At what biaxial strain in its plane does the minimum direct gap of BiSbS3 (single layer) reach 0.88 eV, within 0.02 eV? We answer this with PBE calculations in SIESTA 5.4.2. The calculations can be done at 0, +1.5, +3 and +6 %. No other settings are available.

The first try is at +1.5 %, and it gives 1.19 eV. This is above the target. One point alone shows no direction, so we add a run at +3 %. It gives 1.12 eV. The value moved toward the target, but not all the way. The next setting is +6 %, further on. There we get 0.89 eV. Target met: +6 % gives 0.89 eV. In total we made three runs.